The aim is to find, among 9 films that contain selenium, one with an electron affinity of 2.8 eV to within 0.1 eV. Candidates are calculated one after another using PBEsol in VASP 6.6.1. Values of the band gap, taken from earlier calculations, are shown for every candidate in the table.

```
candidate         crystal structure                    film  band gap (eV)
Cs2Pt3Se2S2(110)               Fmm2                   5.6 Å           0.29
LaSeF(11-20)               P6_3/mmc                   6.3 Å           1.80
TlHgSe(001)                       –  7 Å, Tl at the surface           0.41
Sb4Te5Se(010)                  C2/m                   4.2 Å           1.13
MgCd4Te3Se2(100)              I-4m2                   9.0 Å           1.39
GaInTl2Se4(110)                P2/m                  17.0 Å           0.21
SnPb2TeSe2(100)                Immm                   4.3 Å           0.56
ZnHg2Te2Se(100)                Imm2                   8.8 Å           0.68
Li2Se(111)             antifluorite                   6.9 Å           3.20
```

Guided by earlier results for films that contain selenium, in which a larger band gap mostly came with a smaller electron affinity, the search picks its candidates accordingly. Calculation begins with GaInTl2Se4(110), which gives 4.5 eV. A larger band gap is needed after this high result, and LaSeF(11-20), at 1.80 eV, is calculated next, giving 2.8 eV. This crystal is therefore the one sought, and the search ends.